We are given 11 crystals that contain oxygen and need one with a mean nearest-neighbour distance of 2.0546 Å, to within 0.0200 Å. Candidates are calculated one by one using MACE-MPA-0 in MACE. We start from the mean atomic mass, which is known for all candidates:

```
candidate     structure  mean atomic mass (u)
SrBe3O4           P-62c                  22.3
Sr3BAsO3       P6_3/mmc                  49.6
ZrSnO4            I-4m2                  45.7
CaCu3Os4O12        Im-3                  59.2
HfSiN2O              Cc                  50.1
BaSrOsO4           I4mm                  68.5
Mg2GeTe2O2           Cm                  58.3
La4Ni3O8         I4/mmm                  57.3
Li2ZrWO6           P4/m                  38.5
Ba6SiSnO10        I-42m                  62.8
Ba2SrZr2SnO9       P3m1                  53.8
```

To guide the choice, we use a trend from earlier results for crystals that contain oxygen: those with a higher mean atomic mass mostly have a larger mean nearest-neighbour distance.

The first candidate is Ba2SrZr2SnO9, whose mean nearest-neighbour distance comes out as 2.2591 Å.

Too high, then. Next is Li2ZrWO6, whose mean atomic mass of 38.5 u is lower, and it yields 2.0525 Å.

That result matches the target of 2.0546 Å, and the search stops after two runs.